We require the share of Ti replaced by Sn that brings the lattice parameter c of ZrTiO4 (Pmma) to 13.419 Å (tolerance 0.010 Å). Runs were made with the unnamed code at the PBEsol level. Only the settings 0, 25, 50, 75 and 100 % are available for calculation.

We began at 0 %, which gives 13.327 Å.

The initial run was made at a limit of the range, and its value is below the target. With only one side left to explore, the next run is 25 %. The result is 13.413 Å. That lies within tolerance, and no further runs are needed.